## Looking for the right net spin moment per atom among films that contain cobalt

Here we have 10 films that contain cobalt, and we want the one whose net spin moment per atom is 0.842 μB, within 0.030 μB. We'll compute net spin moment per atom candidate by candidate with r2SCAN in the unnamed plane-wave code. The structures themselves were relaxed beforehand with PBEsol. From earlier calculations we already know the density of states near the Fermi level for every candidate. The table lists them.

| candidate | crystal structure | film | DOS within 0.2 eV of the Fermi level (states/eV per atom) |
|---|---|---|---|
| CoNiB(010) | Ima2 | 9.8 Å | 0.600 |
| MnAl2Co(110) | P4/mmm | 4.0 Å | 0.646 |
| CoCu2(100) | C2/m | 12.2 Å | 0.612 |
| Fe2CoNiB2(110) | Fmm2 | 5.3 Å | 0.535 |
| CrCoSi2(001) | P2_1 | 4.5 Å | 0.513 |
| Co5Si3Ge2(100) | C2/m | 17.9 Å | 0.446 |
| FeCoB2(100) | I-4m2 | 7.3 Å | 0.500 |
| Co2Si(100) | Pnma | 4.8 Å | 0.704 |
| CoRh(001) | C2/m | 11.8 Å | 0.993 |
| CoCu(001) | P2/m | 12.1 Å | 0.495 |

Earlier results for films that contain cobalt show that those with a higher density of states near the Fermi level mostly have a larger net spin moment per atom. We can use that to guide the choice.

First up is Co5Si3Ge2(100): 0.256 μB. Too low. Next is Co2Si(100), whose density of states near the Fermi level is higher at 0.704 states/eV per atom, and it gives 0.853 μB. That's within the tolerance of the target, so we have found our crystal.